Locating the share of In replaced by Al at which InO (I4/mmm) attains a given lattice parameter c

The aim here is to find the share of In replaced by Al for which InO (I4/mmm) has a lattice parameter c of 8.340 Å, within 0.060 Å, using SG4 calculations in VASP. Runs are limited to 0, 25, 50, 75 and 100 %, and no intermediate settings are available.

The first run, at 0 %, gives 9.491 Å. A value that is too high at the outermost setting leaves only one direction for the search. The next run therefore used 50 %, and the value obtained was 9.071 Å. Since the last step moved toward the target but fell short, the next setting is 75 %, further along. The result is 8.724 Å. Moving further in the same direction, to 100 %, is the next step, since the last one was right but insufficient. It gives 8.314 Å. The target value is thus reached within the tolerance, and the search ends at this point.